Target: a volume per atom of 9.3 Å³ for ScIn3O6 (R3), within 0.2 Å³, to be reached by adjusting the share of In replaced by Al. Runs use PBEsol in GPAW. Possible settings: 0, 33.3, 66.7 and 100 % only.

Run one is at 0 % and gives 12.4 Å³. Result too high at the extreme setting used first. Only one side is left to try, starting with 33.3 %: 11.3 Å³. A straight line through the last two runs reaches the target at about 94 %. The nearest available setting is 100 %, which gives 9.3 Å³. Close enough to 9.3 Å³, and the search stops here.